## Search over biaxial strain in the (001) plane for the density of GdInPt4 (F-43m)

The question was at which biaxial strain in the (001) plane the density of GdInPt4 (F-43m) reached 16.06 g/cm³, within 0.02 g/cm³. It was answered with PBEsol calculations in the unnamed code. Runs were available for -0.75, 0, +0.75 and +1.5 %, and only for these.

The run at 0 % came first and yielded 16.21 g/cm³.

It is known that stretching a crystal usually lowers its density. With the value too high, +0.75 % was chosen next and gave 16.12 g/cm³.

From the last two runs, a linear estimate placed the target near +1.25 %. Since +1.5 % was the closest available setting, it was used, giving 16.02 g/cm³.

Between the neighbouring settings +0.75 % and +1.5 %, the results bracketed the target of 16.06 g/cm³, yet neither lay within the tolerance. The nearer of the two was +1.5 %, at 16.02 g/cm³. Interpolating in a straight line gave about +1.20 % for the target.

All runs are collected in the table below, in the sequence in which they were performed.

| strain (%) | density (g/cm³) |
|---|---|
| 0 | 16.21 |
| 0.75 | 16.12 |
| 1.5 | 16.02 |